We seek the biaxial strain in the (001) plane at which RuO2 (rutile) attains a density of 6.84 g/cm³ to within 0.01 g/cm³, determining it through r2SCAN calculations in the unnamed plane-wave code. Only the settings 0, +1, +2 and +3 % are accessible to the calculations, which restricts the comparison to these points.

The opening run is made at 0 % and returns 7.09 g/cm³.

The result so far was too high, and since stretching a crystal usually lowers its density, the next run used +2 %, which gave 6.92 g/cm³.

Drawing a straight line through the last two points suggests roughly +2.9 %, so the run is made at the nearest setting, +3 %, which yields 6.84 g/cm³.

As this result falls within the tolerance around the target of 6.84 g/cm³, the search stopped at this point.